**Finding the biaxial strain in the (0001) plane that gives Hf3Al3C5 (P6_3/mmc) the wanted density**

We want to know at what biaxial strain in the (0001) plane the density of Hf3Al3C5 (P6_3/mmc) comes to 8.469 g/cm³, give or take 0.009 g/cm³. To find out, we run PET-MAD-S 1.6 in UPET. The settings we are able to run are -0.5, 0, +0.5 and +1 %, and no others.

At -0.5 %, our first calculation gives 8.651 g/cm³. The result so far is too high. Since stretching a crystal usually lowers its density, the next run uses +0.5 %, which gives 8.528 g/cm³.

Drawing a straight line through the last two results, the target lies near +0.98 %. The nearest available setting, +1 %, gives 8.468 g/cm³. That is close enough to 8.469 g/cm³, and the search ends after three runs.